This part of the data set asks which of 14 crystals of space group Fm-3m has a density of 3.380 g/cm³, within 0.300 g/cm³. The density is calculated for one candidate at a time with SevenNet-0 in SevenNet. The search uses the mean atomic mass of each candidate, already known and given in this table.

| candidate | mean atomic mass (u) |
|---|---|
| TiSnF6 | 35.07 |
| Tl2SeBr6 | 107.46 |
| HfSnPb2O6 | 80.76 |
| Cs2HfI6 | 133.97 |
| Ca2TiRuO6 | 32.51 |
| YAl3 | 42.46 |
| Ba2TiRuO6 | 51.96 |
| Ba2TaRuO6 | 65.27 |
| Na3TlF6 | 38.73 |
| Sr2CaMoO6 | 40.73 |
| Sr2TiTaO6 | 50.01 |
| Ba2InReO6 | 67.17 |
| Mg2FeH6 | 12.28 |
| HfFeIr6 | 173.46 |

Earlier results for crystals of space group Fm-3m show that those with a higher mean atomic mass mostly have a higher density. This guides the choice of candidates. Sr2CaMoO6 is calculated first, with a result of 4.646 g/cm³. That is above the target. The next candidate therefore has a lower mean atomic mass: Ca2TiRuO6, at 32.51 u, which gives 4.518 g/cm³. The last result is too high, so a crystal with a lower mean atomic mass is next: Mg2FeH6, whose mean atomic mass is 12.28 u. It gives 2.799 g/cm³. This search did not find a matching crystal in three runs. Its results, read together with the search rule, place the wanted mean atomic mass between 12.28 u and 32.51 u. No untried candidate has a mean atomic mass within those bounds. The closest value obtained was 2.799 g/cm³, for Mg2FeH6.